## Search over share of Cd replaced by Mg for the target Poisson's ratio of ZnCdO2 (P3m1)

This memo records a search for the share of Cd replaced by Mg at which ZnCdO2 (P3m1) has a Poisson's ratio of 0.372, within 0.002, using MACE-MPA-0 in MACE. The set of permitted settings is 0, 33.3, 66.7 and 100 %. Runs outside this set are not possible.

The first run, at 0 %, gives 0.385. The first run used an end setting of the range and the result was too high. Only settings on one side remain. The next run uses 66.7 %, which gives 0.360. The last two runs, joined by a straight line, give an estimate of about 35 %. The next run is at 33.3 %, the nearest setting available, and gives 0.372. The target of 0.372 is met within tolerance, and the search stops here.